## Dependence of the band gap of Si (diamond) on strain along [111] under uniaxial stress

The strain along [111] under uniaxial stress at which Si (diamond) has a band gap of 0.27 eV (tolerance 0.02 eV) is determined from a series of WC calculations with ABINIT 10.8.3. Calculations are available only at -3, -2, -1 and 0 %.

Run 1: 0 %, result 0.49 eV.

Run 1 was placed at a boundary setting and returned a value above the target. All remaining candidates lie on one side of it. The next run, at −1 %, returned 0.40 eV.

The straight line through the previous two results meets the target at roughly −2.4 %, so the next run is at −2 %, the closest setting available. It gives 0.28 eV.

This satisfies the tolerance for the target value 0.27 eV, and the search ends after three runs.